## The minimum direct gap of crystals that contain zinc: a search for a target value

Among 9 crystals that contain zinc, which one has a minimum direct gap of 0.769 eV, within 0.050 eV? To answer this, we calculate the minimum direct gap with WC in GPAW, one candidate after another. The structures used here come from an earlier relaxation with PBE.

The mean atomic mass requires no new calculation. The table shows it for every candidate.

```
candidate	mean atomic mass (u)
Zn6Te5S (Cm)	88.5
MgZnCdO3 (P3m1)	41.7
ZnPb2O3 (Immm)	88.0
ZnS (P6_3mc)	48.7
V2Zn2O7 (C2/m)	31.3
MgZn5O6 (Cm)	37.3
ZnCd2Se2S (Imm2)	80.0
MgZn3O4 (Amm2)	35.6
ZnSe2 (Pa-3)	74.4
```

Among crystals that contain zinc, a higher mean atomic mass mostly goes with a smaller minimum direct gap. We use this to guide the search.

1. The search starts with Zn6Te5S, which gives 0.674 eV.
2. The result lies below the target. We therefore turn to a crystal with a lower mean atomic mass: ZnPb2O3, at 88.0 u. Its value is 0.764 eV.

The search is complete after two runs. This is the crystal sought.